This entry searches 9 crystals that contain tungsten for a formation energy of -0.65 eV/atom within 0.03 eV/atom. Each candidate is calculated in turn with rev-vdW-DF2 in VASP. The mean atomic mass is already known for each candidate:

```
candidate  structure  mean atomic mass (u)
Ta2W2Se7S       P3m1                 109.5
HfWSe3S         P3m1                 105.2
VW3Te4Se4       P3m1                 119.1
VWMo2Se8        Pmm2                  88.2
WMo3Te7S          Pm                 116.4
VW3SeS7         P3m1                  75.5
WBiI           P-6m2                 173.2
TiWP2Cl2       P-6m2                  60.8
HgWSO6       P-42_1m                  56.9
```

Within crystals that contain tungsten, earlier data link a higher mean atomic mass with a higher formation energy in most cases. This guides the choice, and the rule is not applied beyond crystals that contain tungsten.

Starting with WBiI, the calculated formation energy is 0.58 eV/atom. Too high: the search moves to a lower mean atomic mass, choosing VWMo2Se8 (88.2 u). The result is -0.65 eV/atom. The result for VWMo2Se8, -0.65 eV/atom, meets the target.